Which of 12 crystals that contain indium has a maximum zone-centre phonon frequency without LO shift of 251.78 cm⁻¹, within 10.00 cm⁻¹? Candidates are calculated one at a time with PET-OMat-S+D3(BJ) in UPET. Below, each candidate with its mean atomic mass, which is known beforehand.

| candidate | mean atomic mass (u) |
|---|---|
| YInTe2Cl2 (Pc) | 88.3 |
| In2Si2O7 (C2/m) | 36.2 |
| In8Te4Se3S (P3m1) | 106.1 |
| In4SbAsP2 (Pm) | 89.7 |
| YInN2 (I4_1/amd) | 57.9 |
| AlIn4As5 (I-4m2) | 86.1 |
| Ga2In3Sb2As3 (R3m) | 95.2 |
| In4SbP3 (P-43m) | 84.2 |
| AlIn3Sb3P (R3m) | 96.0 |
| AlIn2N3 (P-3m1) | 49.8 |
| In4SeS3 (P3m1) | 79.3 |
| AlGaIn3Sb5 (Cm) | 105.0 |

For crystals that contain indium, past results show a higher mean atomic mass usually together with a lower maximum zone-centre phonon frequency without LO shift. Candidates are picked accordingly. AlIn4As5 is calculated first and gives 340.93 cm⁻¹. Above target, so the next pick is Ga2In3Sb2As3, whose mean atomic mass, 95.2 u, is higher. Result: 247.20 cm⁻¹. That matches the target within tolerance, and the search ends with this crystal.